## PbO (single layer): setting the electron affinity by biaxial strain in its plane

The goal is the biaxial strain in its plane at which PbO (single layer) has an electron affinity of 2.07 eV, to within 0.01 eV. Runs use PBE in VASP. The calculations can be run at 0, +0.75, +1.5 and +3 % and at no other settings.

At 0 %, the calculation gives 2.02 eV.

+0.75 % is tried next and gives 2.07 eV. It was the only direction left, because the first run used an extreme setting and its value was too low.

That is close enough to the target of 2.07 eV, and no further runs are needed.